**Identification of a crystal with a specified volume per atom among crystals that contain tantalum**

The objective was a volume per atom of 23.40 Å³, within 0.40 Å³, from one of 11 crystals that contain tantalum. Candidates were calculated one after another in the unnamed plane-wave code with rVV10.

For all candidates, the mean atomic mass was available beforehand, as listed below.

| candidate | structure | mean atomic mass (u) |
|---|---|---|
| TaWTe4 | P-6m2 | 145.9 |
| TiTaMo2Se8 | Pmm2 | 87.7 |
| TaNiTe2Se2 | P-6m2 | 108.8 |
| TaWO4 | P-6m2 | 71.5 |
| TaSeS | R3m | 97.3 |
| TaSi4Ge2C3 | P3m1 | 47.5 |
| Ta2W2Te5S3 | P3m1 | 122.0 |
| Ta2WTe2Se2S2 | P3m1 | 113.7 |
| TaPtSe2S2 | C2/m | 99.7 |
| TaWS4 | P-6m2 | 82.2 |
| TaWSe4 | P-6m2 | 113.4 |

For crystals that contain tantalum, earlier results indicated that the volume per atom was mostly larger where the mean atomic mass was higher. The search made use of this.

Run one was done for TaWTe4 and gave 27.44 Å³.

Since the value exceeded the target, Ta2W2Te5S3 was chosen for its lower mean atomic mass of 122.0 u. The result was 24.05 Å³.

A straight-line estimate through the two latest results pointed to a mean atomic mass near 117.4 u. Among the candidates left, Ta2WTe2Se2S2 (113.7 u) was closest. Its result was 23.41 Å³.

The result met the target of 23.40 Å³ within the tolerance, so this was the crystal being sought.